The density of states near the Fermi level of films with (010) faces that contain germanium: a search for a wanted value

We now ask which of 12 films with (010) faces that contain germanium has a density of states near the Fermi level of 0.78 states/eV per atom, within 0.02 states/eV per atom. The density of states near the Fermi level is calculated with PBE in GPAW, one candidate at a time.

Before starting, it helps to recall the mean nearest-neighbour distance of the candidates, known from earlier calculations:

```
candidate         crystal structure                     film  mean nearest-neighbour distance (Å)
MoSiGe(010)                    Cmmm                   16.2 Å                                2.600
Ti2Pt2Si3Ge(010)                  –   9 Å, Ge at the surface                                2.443
W2Si3Ge(010)                   Amm2                    9.2 Å                                2.544
Zr2SiGe(010)                 P2_1/m                    3.9 Å                                2.630
WMoSi2Ge2(010)                 Amm2                    4.6 Å                                2.550
WSiGe(010)                     Fmm2                    7.0 Å                                2.547
Pd2SiGe(010)                 Pmc2_1                   18.8 Å                                2.472
Ni2PdGe3(010)                     –  10 Å, Pd at the surface                                2.406
PtGe2(010)                     Pnnm                   12.6 Å                                2.511
TiGe2(010)                     Fddd                    6.5 Å                                2.622
W3Si4Ge2(010)                  C2/m                    4.6 Å                                2.564
ZrTiGe2(010)                   Amm2                    7.7 Å                                2.698
```

To choose among the candidates, we use a trend seen in earlier results for films with (010) faces that contain germanium: those with a larger mean nearest-neighbour distance mostly show a higher density of states near the Fermi level.

Our starting candidate is Zr2SiGe(010). Its density of states near the Fermi level turns out to be 0.69 states/eV per atom. That lies below the target, so we look for a larger mean nearest-neighbour distance. The choice is ZrTiGe2(010), whose mean nearest-neighbour distance is 2.698 Å, and the result is 0.79 states/eV per atom. This is close enough to the target, so we have found the crystal in question.